**Selecting from crystals of space group P4/mmm by Young's modulus**

The task is to find which of 14 crystals of space group P4/mmm has a Young's modulus of 147 GPa, within 7 GPa. The Young's modulus is calculated for one candidate at a time, with SevenNet-0 in SevenNet 0.13.0. The mean nearest-neighbour distance of each candidate is known from earlier calculations. The table lists these values.

```
candidate	mean nearest-neighbour distance (Å)
Sr2ZrRuO6	2.1846
MnCo6Pt	2.5128
LaYNi2O6	2.0553
HfTaO4	2.1808
Ca2IrSnO6	2.1623
Sr2TaFeO6	2.1277
CaYAsS	2.8697
Fe5CoCuPt	2.5509
Mg2HfTiO6	2.1152
TaCo2Ag	2.6506
Sc3GaN4	2.1894
BaHfAl2O6	2.0084
Sr2CrHgS4	2.5130
Al4Ni3Ag	2.5132
```

Among crystals of space group P4/mmm, a larger mean nearest-neighbour distance mostly goes with a lower Young's modulus. The search uses this to pick candidates. Fe5CoCuPt is calculated first. It gives 75 GPa. The result is too low. So the search turns to a smaller mean nearest-neighbour distance. The choice is Sc3GaN4, at 2.1894 Å. Its result is 316 GPa. By a straight line through the last two points, the target lies near a mean nearest-neighbour distance of 2.4429 Å. Of the candidates left, MnCo6Pt is closest, with 2.5128 Å. It yields 146 GPa. The result matches the target of 147 GPa within the tolerance. The search ends with this crystal.